Candidates among crystals that contain indium for a wanted band gap

The question was which of these 10 crystals that contain indium has a band gap of 1.3 eV, give or take 0.1 eV. I ran the candidates one by one with PBEsol in VASP.

Earlier calculations give the formation energy for each candidate:

```
candidate     structure  formation energy (eV/atom)
Y3Al2InN6            Cm                      -1.203
Ga5In2P7            R3m                      -0.317
InAsP2               Cm                       0.075
GaIn3N4             R3m                      -0.115
Ga2In5P7            R3m                      -0.232
Ga2In2SbAs2P       Pmm2                      -0.181
AlIn5B2P8            Pm                      -0.061
LuTa2InO8            P2                      -2.871
Ga4InSb2As3          Cm                      -0.196
In2BAsN2           Imm2                      -0.121
```

The choice follows a trend seen for crystals that contain indium: where the formation energy is higher, the band gap is mostly smaller.

The first run was for Ga2In2SbAs2P. It gave a band gap of 0.0 eV. The value was too low, so the next candidate needed a lower formation energy. Y3Al2InN6 has -1.203 eV/atom. Its result was 1.4 eV. This one fits, so I stopped here.